Fermi velocity of HoB2 (P6/mmm) as a function of biaxial strain in the (0001) plane

For HoB2 (P6/mmm), we look for the biaxial strain in the (0001) plane that brings the Fermi velocity to 2.611 ×10⁵ m/s, to within 0.006 ×10⁵ m/s, using PBE calculations in VASP. For this, the options are -2, -1, 0, +1 and +2 %, with nothing outside that list.

The search opens with a run at +1 %. The result is 2.623 ×10⁵ m/s.

This is too high, and the right direction is not yet known. At -1 %, the second run gives 2.549 ×10⁵ m/s.

The results at -1 % and +1 % bracket the target. A run at 0 %, between them, gives 2.593 ×10⁵ m/s.

Between 0 % and +1 %, two adjacent settings, the result passes 2.611 ×10⁵ m/s, yet neither one lands within tolerance. The nearest is +1 %, giving 2.623 ×10⁵ m/s. A linear estimate places the crossing near +0.6 %.